### Biaxial strain in the (001) plane as a handle on the band gap of Ti2N2O (Cc)

The question here is which biaxial strain in the (001) plane brings the band gap of Ti2N2O (Cc) to 1.501 eV, with a tolerance of 0.005 eV. The runs were done with PBE in Quantum ESPRESSO 7.5. We can run the calculations at -3.6, -2.4, -1.2 and 0 %, and at no other settings.

The first run, at 0 %, gives 1.462 eV. An extreme setting was used first, and the result was too low. The remaining candidates all lie on one side of it. Next is -2.4 %, with a result of 1.538 eV.

A straight line through the last two runs reaches the target at about -1.2 %. The nearest available setting is -1.2 %, which gives 1.503 eV. This is within the tolerance, so the search ends here.